I want to find the biaxial strain in its plane at which BiSbTe3 (single layer) has an ionisation energy of 5.208 eV, within 0.008 eV. For this, I run PBEsol calculations in GPAW. My calculations are restricted to the settings 0, +0.8, +1.6 and +2.4 %, so I cannot evaluate any value in between.

The first run, at 0 %, gives 5.097 eV. The first run, at the extreme end of the available settings, gave a result that was too low, so only the settings on one side of it remain. I continue with +0.8 %, which gives 5.148 eV. Drawing a straight line through the last two runs puts the target at roughly +1.74 %. I take +1.6 %, the nearest available, and get 5.206 eV. That meets the target of 5.208 eV within the tolerance, and the search ends after three runs.